I used WC in GPAW to find which of 11 crystals that contain platinum reaches a mean nearest-neighbour distance of 2.65 Å. The tolerance was 0.01 Å, and each run covered one candidate. The mean atomic mass is already known for each candidate. Here it is:

```
candidate	mean atomic mass (u)
AlCu2Pt (Heusler)	87.3
PtRh (P4/nmm)	149.0
NbCo2Pt (P4/mmm)	101.5
Al3PtRu2 (P4/mmm)	79.7
PtSn (NiAs type)	156.9
Rb2PtSi2 (P-3m1)	84.4
YGa3Pt (I-4m2)	98.6
MnPtSn (half-Heusler)	122.9
AgPt (P4/mmm)	151.5
TiCu4Pt (F-43m)	82.9
CeGa3Pt (I-4m2)	108.9
```

I went by a trend seen in earlier results for crystals that contain platinum. Those with a higher mean atomic mass mostly have a larger mean nearest-neighbour distance.

The first candidate is AlCu2Pt. Its mean nearest-neighbour distance comes out as 2.57 Å. The value is too low. Next came MnPtSn, with a higher mean atomic mass of 122.9 u. That gives 2.65 Å. This is the one. The search among the crystals stops here.